The aim was a strain normal to the plane of −0.484 % for Al2Ga2InSb5 (R3m), with a tolerance of 0.100 %, reached by varying the biaxial strain in the (0001) plane. All runs were done in UPET 0.3.1 at the PET-MAD-S 1.6 level. Runs were available for -2, -1, +1 and +2 %, and only for these.

The search began at +2 %, which gave −0.976 %.

+1 % was run next and gave −0.510 %. It lay on the side indicated by physics, since a crystal that is stretched in a plane usually gets thinner across it and the value so far had been too low. That met the target: at +1 %, the result was −0.510 %, after two runs in all.